Finding the biaxial strain in the (001) plane that gives Ge3P2N2 (Pm) the wanted mean nearest-neighbour distance

Goal: find the biaxial strain in the (001) plane at which Ge3P2N2 (Pm) has a mean nearest-neighbour distance of 2.018 Å, give or take 0.001 Å. Method: PBE in VASP 6.6.1. For this check, the available settings are -2, -1, 0, +1 and +2 %, so the answer has to come from one of those.

Starting point 0 %, result 2.032 Å. The value so far is too high. Since stretching a crystal usually moves its atoms apart, the next run goes to -1 %, which gives 2.025 Å. A linear estimate gives about -2.0 %. The closest available setting is -2 %, with 2.018 Å. Close enough to the target of 2.018 Å. Done after three runs.